# Which of the crystals of three elements reaches a target density

To identify which of 15 crystals of three elements has a density of 6.253 g/cm³ within 0.200 g/cm³, we calculate the candidates one at a time with PBE in VASP. For every candidate, the mean atomic mass is already known and appears in the following table.

<table>
<tr><th>candidate</th><th>structure</th><th>mean atomic mass (u)</th></tr>
<tr><td>KMgPd3</td><td>P4mm</td><td>76.5</td></tr>
<tr><td>MgSnN</td><td>P4/mmm</td><td>52.3</td></tr>
<tr><td>LaAl3N2</td><td>P3m1</td><td>41.3</td></tr>
<tr><td>Co2IrN3</td><td>P6_3/mmc</td><td>58.7</td></tr>
<tr><td>ZrSi3O8</td><td>C2</td><td>25.3</td></tr>
<tr><td>Ga2PdS2</td><td>P4/mbm</td><td>62.0</td></tr>
<tr><td>Zr2TiH6</td><td>Fm-3m</td><td>26.3</td></tr>
<tr><td>TaAl2N3</td><td>Cmc2_1</td><td>46.2</td></tr>
<tr><td>Tl3ICl2</td><td>P4mm</td><td>135.2</td></tr>
<tr><td>ScNb2O3</td><td>P-4m2</td><td>46.5</td></tr>
<tr><td>BeB3P2</td><td>R-3m</td><td>17.2</td></tr>
<tr><td>Y3Si2F</td><td>P4mm</td><td>57.0</td></tr>
<tr><td>LiSnH3</td><td>P6_3/mmc</td><td>25.7</td></tr>
<tr><td>ZnCd2S</td><td>P6/mmm</td><td>80.6</td></tr>
<tr><td>Rb3NaO2</td><td>Cmmm</td><td>51.9</td></tr>
</table>

In earlier results for crystals of three elements, the density is mostly higher where the mean atomic mass is higher. This guides which candidate we examine next. We start with LaAl3N2, whose density comes out at 4.546 g/cm³. Since the result is too low, the next candidate has a higher mean atomic mass. For Ga2PdS2 (62.0 u), we obtain 5.550 g/cm³. The straight line through the last two results meets the target at a mean atomic mass of about 76.5 u, so KMgPd3, with 76.5 u, comes next. It gives 5.814 g/cm³. To bring the value up, we select ZnCd2S, whose mean atomic mass of 80.6 u is higher, and obtain 6.307 g/cm³. This crystal meets the requirement, and no further candidates need checking.